To find a crystal with a band gap of 2.131 eV, within 0.090 eV, among 10 crystals of four elements, we calculate the band gap of the candidates one by one, with LDA in VASP 6.6.1. Before these calculations, the structures had been relaxed with a different method, PBEsol. The following table shows the mean atomic mass, which is known for every candidate.

```
candidate             mean atomic mass (u)
AlGa3As3P (Pm)                       61.49
ZrHfPb2O6 (P4mm)                     78.01
Zr6SiSnB (P-62m)                     78.33
KVCuN2 (P-4m2)                       36.32
LaYNb2O8 (C2)                        45.13
MnFe2Pd8Pt (Pmm2)                   101.09
NaH2IO2 (Cmcm)                       30.65
Sr3Ru2Br2O5 (I4/mmm)                 58.73
ZnTeH4N2 (P2_1)                      28.13
ZnSnTeC (R3m)                        80.93
```

For crystals of four elements, earlier results suggest that where the mean atomic mass is higher, the band gap is mostly smaller. That points us toward the next candidate.

For Sr3Ru2Br2O5, the first candidate, the band gap is 0.000 eV.

The value falls short, so we go to ZnTeH4N2, whose mean atomic mass of 28.13 u is lower. We obtain 2.113 eV.

With this crystal the target of 2.131 eV is met, and the search ends after two runs.